**Finding the share of Al replaced by Sn at which Al3Cu2 (P-3m1) reaches a given lattice parameter c**

At which share of Al replaced by Sn does Al3Cu2 (P-3m1) have a lattice parameter c of 5.02 Å, within 0.01 Å? The calculations below, done with PET-OMat-S in UPET 0.3.1, answer this. The setup allows runs at 0, 5.56, 11.11 and 16.67 % and at no other settings.

The first run, at 16.67 %, gives 5.24 Å. With the first run at the limit of the range giving a value that was too high, every remaining setting lies on one side of it. Next in line was 5.56 %, which gave 5.07 Å.

A straight line through the last two runs reaches the target at about 2.3 %. The nearest available setting is 0 %, which gives 5.02 Å. This meets the target of 5.02 Å within the tolerance, and the search stops after three runs.